At which strain along [1-100] under uniaxial stress does the volume per atom of CaSi2 (R-3m) reach 22.00 Å³, within 0.03 Å³? Calculations with PBEsol in Quantum ESPRESSO 7.5 answer this question. For this search, the permitted settings are -2.4, -1.2, 0, +1.2 and +2.4 % and no others.

Starting at 0 %, the calculation yields 21.86 Å³. It is known that stretching a crystal usually gives it more volume. As the current value is too low, the next setting is +1.2 %, and it gives 22.01 Å³. That is close enough to 22.00 Å³, so the search stops after two runs. Between the runs, interpolation gives about +1.12 % for exactly 22.00 Å³.